### Target mean nearest-neighbour distance for ZnS (P6_3mc) and the thickness of a film with (10-10) faces that yields it

Target: a mean nearest-neighbour distance of 2.2954 Å for ZnS (P6_3mc), within 0.0020 Å. The thickness of a film with (10-10) faces is varied. Runs use PBE in GPAW. Runs are available only at 6.7, 10, 13.3 and 16.7 Å.

At 16.7 Å, the first run gives 2.3068 Å. First run: extreme setting, value too high. Remaining settings lie on one side. Run at 10 Å gives 2.2824 Å.

The results at 10 Å and 16.7 Å bracket the target. The next run is at 13.3 Å, which lies between. Result: 2.2955 Å. That is close enough to 2.2954 Å. Search done after three runs.